# Finding a crystal with a chosen density of states near the Fermi level among crystals of space group R-3m that contain nitrogen

The goal is to find which of 9 crystals of space group R-3m that contain nitrogen has a density of states near the Fermi level of 0.24 states/eV per atom, within 0.02 states/eV per atom. The density of states near the Fermi level is calculated with PBEsol in VASP 6.6.1, one candidate at a time.

We begin with known values. The following table gives the volume per atom of each candidate from earlier calculations.

| candidate | volume per atom (Å³) |
|---|---|
| LuZrN2 | 12.31 |
| TiMoN2 | 9.56 |
| Al2PN | 11.81 |
| Zr3HfN4 | 11.69 |
| TiCrN2 | 8.86 |
| TiWN2 | 9.63 |
| ZrV4N5 | 9.10 |
| VMoN2 | 9.18 |
| Ti5CN4 | 9.42 |

The choice of candidate follows earlier results. For crystals of space group R-3m that contain nitrogen, the density of states near the Fermi level mostly falls as the volume per atom rises. The first candidate is VMoN2. Its density of states near the Fermi level comes out as 0.81 states/eV per atom. The last result is above the target. So I looked for a larger volume per atom. LuZrN2 has a volume per atom of 12.31 Å³ and gives 0.23 states/eV per atom. The target of 0.24 states/eV per atom is met within the tolerance. The search over crystals took two runs.